The question is which pressure gives BaSrZr2O6 (Imm2) a mean nearest-neighbour distance of 2.1517 Å, within a tolerance of 0.0040 Å. Each step is a calculation with rigid-ion Morse, carried out in LAMMPS. Because runs can only be performed at 0, 4, 8 and 16 GPa, the question comes down to choosing among these settings.

A first calculation at 0 GPa yields 2.2285 Å.

It is known that pressure usually brings the atoms closer together. Since the value found so far is too high, the search shifts accordingly to 4 GPa, where the result is 2.2039 Å.

On a linear estimate, the target lies at about 12.5 GPa. The nearest setting that can be used is 16 GPa, and it gives 2.1531 Å.

That is within the tolerance, so the search ends there, after three runs.